**WMoS4 (single layer): adjusting biaxial strain in its plane to reach a wanted band gap**

At what biaxial strain in its plane does the band gap of WMoS4 (single layer) come to 1.20 eV, within 0.06 eV? Calculations with PBE in FLEUR will settle this. For the structures themselves we relied on a previous relaxation with PBEsol. It is worth stating the constraint explicitly: the only settings available for runs are 0, +1.5, +3 and +6 %.

We begin at +6 % and obtain 0.65 eV. The first run used a setting at one end of the available range, and its value came out too low. Only settings on one side remain, so the next run uses +1.5 %. It gives 1.58 eV. A linear estimate from the last two runs puts the target at roughly +3.3 %. The nearest setting is +3 %, which gives 1.24 eV. This is within the tolerance, and the search is complete after three runs.